At which strain along [001] under uniaxial stress does the transverse strain of Fe2Co3Pt3 (P-4m2) come to 1.0 %, within 0.1 %? We answer this with MACE-MPA-0 runs in MACE 0.3.16. The only settings we can calculate are -2.4, -1.2, +1.2 and +2.4 %.

First run at -1.2 %: 0.4 %. We know that a crystal that is stretched in one direction usually shrinks across it. With the value too low, the next setting is -2.4 %, and it returns 0.9 %. That is within the tolerance. The search takes two runs in total.